In this example we wanted to know at which biaxial strain in the (110) plane the minimum direct gap of RbZnF3 (cubic perovskite) reached 5.17 eV, within 0.02 eV. We answered this with PBEsol calculations in FLEUR. We restricted ourselves to -1, 0, +1 and +2 %, because no calculations could be carried out at any other setting.

We began with a run at -1 %, which gave 5.23 eV. We had started at one end of the range, and the result there was already too high. Because no setting lay further out on that side, the search could only continue in the other direction. The next run used +1 % and returned 5.04 eV.

Using a linear estimate from the last two runs, we expected the target at about -0.4 %. The run at 0 %, the nearest available setting, gave 5.17 eV. That result fell within the tolerance of the target, and we ended the search after three runs.